Here the task was to find, among 11 crystals of four elements, a crystal with a formation energy of −0.711 eV/atom (tolerance 0.080 eV/atom). We worked through them one by one with PBEsol calculations in VASP.

The table below gave the volume per atom for every candidate, taken from earlier calculations.

```
candidate,volume per atom (Å³)
TiCu4GeS6 (Cm),17.978
Si2GeSnO8 (Imm2),9.337
Zr2HfTi5N4 (Amm2),13.338
TaWMo4P6 (Pmm2),14.377
Ca2SeSO2 (R3m),18.564
YAlGa2N4 (R3m),10.350
GaInSiO4 (C2/m),14.373
Hf2TiGeO8 (P2),12.355
Fe4Sb3AsS4 (P1),15.492
Ca2HfRuO6 (I4/m),11.990
Na2SnAs2S6 (P-3),22.298
```

Earlier results for crystals of four elements showed that those with a larger volume per atom mostly had a higher formation energy. We used that to guide the choice.

1. We started with Fe4Sb3AsS4, which gave −0.512 eV/atom.
2. The value was too high. Next came TaWMo4P6, a crystal with a smaller volume per atom (14.377 Å³), and it gave −0.745 eV/atom.

This was the crystal we wanted, so we stopped there.